**Looking for the right density among crystals that contain aluminium**

Which of these 11 crystals that contain aluminium has a density of 3.1 g/cm³, within 0.1 g/cm³? We find out by calculating density for one candidate after another with PBE in VASP 6.6.1.

For guidance, this is the known mean atomic mass of each candidate:

| candidate | mean atomic mass (u) |
|---|---|
| AlGa5N6 (P-3m1) | 38.30 |
| Al3Cl (Cmmm) | 29.10 |
| Al3S4I (Pm) | 42.01 |
| Al4Co (I4/mmm) | 33.37 |
| AlAs5 (F-43m) | 66.93 |
| Sr3AlN3 (P6_3/m) | 47.41 |
| ScAl2As3 (P-4m2) | 53.95 |
| Sr2MgAl3 (P6_3/mmc) | 46.75 |
| AlB2N3 (P-62m) | 15.10 |
| AlAs4 (F-43m) | 65.33 |
| AlP2 (Fddd) | 29.64 |

Earlier results for crystals that contain aluminium show that those with a higher mean atomic mass mostly have a higher density. We can use that to guide the choice. The first candidate is Al3S4I, which gives 2.7 g/cm³. Too low. Next is Sr2MgAl3, whose mean atomic mass is higher at 46.75 u, and it gives 3.1 g/cm³. So the search stops here: this crystal is the one, found after two runs.